Using VASP 6.6.1 with r2SCAN, we search for the strain along [111] under uniaxial stress that brings the mean nearest-neighbour distance of GaN (rock salt) to 2.1173 Å within 0.0009 Å. Only the settings -0.8, 0, +0.8 and +1.6 % are admissible for the calculations.

Starting from 0 %, the calculation gives 2.1113 Å. The value obtained so far is too low. It is known that stretching a crystal usually moves its atoms apart, so the search moves to +1.6 % and obtains 2.1198 Å. From a straight line through the last two runs, the target lies near +1.13 %. Running at the nearest setting, +0.8 %, yields 2.1155 Å. The search ends without a matching setting. Adjacent settings +0.8 % and +1.6 % bracket the target of 2.1173 Å, yet both miss the tolerance. The nearer result belongs to +0.8 % (2.1155 Å), and interpolation gives an estimate of about +1.13 %.